The question was which of 11 crystals of space group Pmc2_1 had a maximum zone-centre phonon frequency without LO shift of 282 cm⁻¹, within 20 cm⁻¹. We calculated the maximum zone-centre phonon frequency without LO shift one candidate at a time, with PET-OMat-S in UPET.

The mean atomic mass was already known for every candidate. It is listed below.

```
candidate  mean atomic mass (u)
Co4GeSn                    71.2
Pt2WSi3                   109.7
TiAl2Pt                    74.2
AlSbN2                     44.2
ZrTiSi2                    48.8
NiIrGe2                    99.0
CoIrSi2                    76.8
ZnCdO2                     52.4
MnFeH2O4                   22.1
VPdSi2                     53.4
YGaN2                      46.7
```

The choice followed earlier results for crystals of space group Pmc2_1. In these, the maximum zone-centre phonon frequency without LO shift was mostly lower where the mean atomic mass was higher.

1. The first candidate was YGaN2. Its maximum zone-centre phonon frequency without LO shift came out as 625 cm⁻¹.
2. That was too high. So a crystal with a higher mean atomic mass came next: ZnCdO2, with 52.4 u. It gave 499 cm⁻¹.
3. The linear estimate gave a mean atomic mass of about 62.2 u. VPdSi2, at 53.4 u, was the nearest candidate left. Its result was 407 cm⁻¹.
4. The result was above the target. We chose Co4GeSn, whose mean atomic mass was higher at 71.2 u. It gave 277 cm⁻¹.

This crystal met the target of 282 cm⁻¹. The search ended.